We want to find the thickness of a hydrogen-capped film with (10-10) faces that brings the ionisation energy of SiC (wurtzite) to 4.916 eV, within 0.004 eV. The ionisation energy is calculated with PBE, using Quantum ESPRESSO 7.5. The available settings are limited to 5.4, 10.7, 16.1 and 21.4 Å, and no runs are possible between or beyond them.

Starting at 10.7 Å, the calculation gives 4.952 eV. The value is above the target. With only one run it is not yet clear which direction lowers it, so the next run is at 16.1 Å, which gives 4.927 eV. The direction was right, but the step was not large enough. A run further on, at 21.4 Å, gives 4.918 eV. This meets the tolerance, and no further runs are needed.